The question addressed is which of 14 crystals that contain sulfur has a minimum direct gap of 2.06 eV, within 0.06 eV. The minimum direct gap is calculated one candidate at a time with HSEsol in VASP 6.6.1. The structures used here had been relaxed beforehand with PBE+D3(BJ).

For all candidates, the mean atomic mass is known in advance. The values are given in the following table.

| candidate | structure | mean atomic mass (u) |
|---|---|---|
| Zr2SeS3 | P3m1 | 59.6 |
| ZrSnS4 | P-3m1 | 56.4 |
| GaInSeS | P-3m1 | 73.9 |
| WMoSe2S2 | P-6m2 | 83.6 |
| In4TeSe2S | P3m1 | 97.1 |
| WMo3S8 | Imm2 | 60.7 |
| PtSnS4 | P-3m1 | 73.7 |
| Sn3Se5S | P3m1 | 87.0 |
| Hf2TiSe2S4 | P-3m1 | 76.8 |
| GaInS2 | P6_3mc | 62.2 |
| SnS2 | I-42d | 60.9 |
| Mo2SeS3 | P3m1 | 61.2 |
| ZrHfS4 | P-3m1 | 66.3 |
| ZrS2 | CdI2 type | 51.8 |

In choosing candidates, use is made of earlier results for crystals that contain sulfur, in which a smaller minimum direct gap was mostly found where the mean atomic mass was higher.

A first calculation was made for WMoSe2S2, giving 1.68 eV.

To bring the result up, a candidate with a lower mean atomic mass is needed. The next calculation is for GaInSeS, with a mean atomic mass of 73.9 u, and gives 1.38 eV.

With GaInSeS, the result moved in the wrong direction, contrary to the rule of thumb. The mean atomic mass alone is evidently not decisive, and the search was carried on. Since the result was too low, ZrSnS4 was chosen next for its lower mean atomic mass of 56.4 u. A value of 2.28 eV was obtained.

A linear estimate from the last two results places the target near a mean atomic mass of 60.7 u. The closest remaining candidate is WMo3S8, at 60.7 u, for which 2.10 eV was obtained.

The target of 2.06 eV is met by this crystal, so the search is ended here.